The aim is an elastic constant C13 of 64 GPa (within 1 GPa) among 12 crystals of space group I-42m. PET-MAD-S 1.6+D3(BJ) calculations in UPET treat one candidate at a time. As a starting point, the table below gives the formation energy of each candidate from earlier calculations.

```
candidate,formation energy (eV/atom)
Cu2AgPSe4,-0.18
AlCd2AgTe4,-0.48
AlCd2AgSe4,-0.73
CdAg2SiTe4,-0.19
Zn2GaCuS4,-0.91
CdCu2SiSe4,-0.46
Li2AgPSe4,-0.66
Cu2HgSiS4,-0.56
Be2GaCuS4,-1.02
GaCd2AgS4,-0.78
CdAg2SnTe4,-0.24
GaCd2CuS4,-0.79
```

Guided by earlier results for crystals of space group I-42m, in which a higher formation energy mostly accompanies a lower elastic constant C13, the search picks candidates accordingly.

The calculation for CdAg2SnTe4 comes first and returns 40 GPa. Since the value is too low, GaCd2AgS4 is tried next, having a lower formation energy of -0.78 eV/atom. It yields 58 GPa. Next comes Zn2GaCuS4, whose formation energy of -0.91 eV/atom is closest to the linear estimate of -0.96 eV/atom. Its result is 67 GPa. Following a straight line through the last two results points to a formation energy of roughly -0.87 eV/atom. The nearest candidate, GaCd2CuS4 with -0.79 eV/atom, gives 64 GPa. With this, the crystal sought is found after four runs.